## Screening films with (10-10) faces by net spin moment per atom

This search goes through 10 films with (10-10) faces, calculating one net spin moment per atom at a time with PBE in VASP, until one comes within 0.030 μB of 1.466 μB.

Earlier calculations give the mean nearest-neighbour distance for every candidate, as shown in the following table.

```json
[
  {"candidate": "Mn3Zn3Te4S2(10-10)", "crystal structure": "–", "film": "11 Å, S at the surface", "mean nearest-neighbour distance (Å)": 2.561},
  {"candidate": "Co2Pd(10-10)", "crystal structure": "P6_3/mmc", "film": "10.9 Å", "mean nearest-neighbour distance (Å)": 2.430},
  {"candidate": "MnTe(10-10)", "crystal structure": "NiAs type", "film": "11.0 Å", "mean nearest-neighbour distance (Å)": 2.808},
  {"candidate": "Cr3Sb2P(10-10)", "crystal structure": "–", "film": "10 Å, P at the surface", "mean nearest-neighbour distance (Å)": 2.616},
  {"candidate": "Zn3CuO4(10-10)", "crystal structure": "–", "film": "11 Å, Cu at the surface", "mean nearest-neighbour distance (Å)": 1.939},
  {"candidate": "FeSe(10-10)", "crystal structure": "NiAs type", "film": "13.3 Å", "mean nearest-neighbour distance (Å)": 2.456},
  {"candidate": "MnSb(10-10)", "crystal structure": "NiAs type", "film": "7.1 Å", "mean nearest-neighbour distance (Å)": 2.700},
  {"candidate": "Mn3Bi2As(10-10)", "crystal structure": "–", "film": "11 Å, As at the surface", "mean nearest-neighbour distance (Å)": 2.743},
  {"candidate": "Mn3Bi2P(10-10)", "crystal structure": "–", "film": "11 Å, P at the surface", "mean nearest-neighbour distance (Å)": 2.715},
  {"candidate": "CoAg(10-10)", "crystal structure": "R-3m", "film": "3.9 Å", "mean nearest-neighbour distance (Å)": 2.504}
]
```

The choice of candidate is guided by earlier results for films with (10-10) faces, in which a larger mean nearest-neighbour distance mostly came with a larger net spin moment per atom.

We begin with Mn3Bi2As(10-10). Its net spin moment per atom comes out as 1.792 μB.

Too high. The next choice is Cr3Sb2P(10-10), with a smaller mean nearest-neighbour distance of 2.616 Å, and it yields 1.461 μB.

The search ends here, as this crystal matches what we were looking for.